My question here is simple: what pressure brings the band gap of GaN (wurtzite) to 2.27 eV, give or take 0.02 eV? To find out, I ran PBEsol calculations in Quantum ESPRESSO 7.5. I could only run the calculations at 0, 4, 8 and 12 GPa, so the answer has to come from those settings.

At 0 GPa, the result is 1.90 eV. Because I had started at an extreme setting and fallen short, there was only one direction left to go. I moved to 4 GPa and obtained 2.04 eV. Fitting a straight line to the last two runs points to about 10.6 GPa. The nearest setting, 12 GPa, gives 2.27 eV. This is within the tolerance, so the search is over.